The aim is to find the biaxial strain in the (001) plane at which the volume per atom of Mo6PbSe4S4 (P-1) equals 20.94 Å³ to within 0.01 Å³. I use GFN1-xTB calculations carried out with tblite. For this question I was limited to -0.5, 0, +0.5 and +1 %.

A first calculation at 0 % results in 21.02 Å³.

At this point my result was too high. It is known that stretching a crystal usually gives it more volume, so the next setting I chose was -0.5 %, and it yielded 20.94 Å³.

The result agrees with 20.94 Å³ within the tolerance, which concluded the search. In total I made two runs.